# Pressure as a means of setting the lattice parameter a of LiAlSn2P4 (I-4)

We determine the pressure at which the lattice parameter a of LiAlSn2P4 (I-4) reaches 5.6016 Å to within 0.0090 Å, using PET-OMat-S calculations in UPET. No settings other than 0, 1.5, 3 and 6 GPa were included in the calculations.

At 0 GPa, the first run returns 5.7041 Å. The result to date is too high. It is established that pressure usually shortens the lattice parameters, so the search continues with 1.5 GPa, for which a value of 5.6516 Å is obtained. A straight line through the last two runs reaches the target at approximately 2.9 GPa. The nearest available setting, 3 GPa, gives 5.6048 Å. As this matches 5.6016 Å within the tolerance, the procedure is complete after three runs.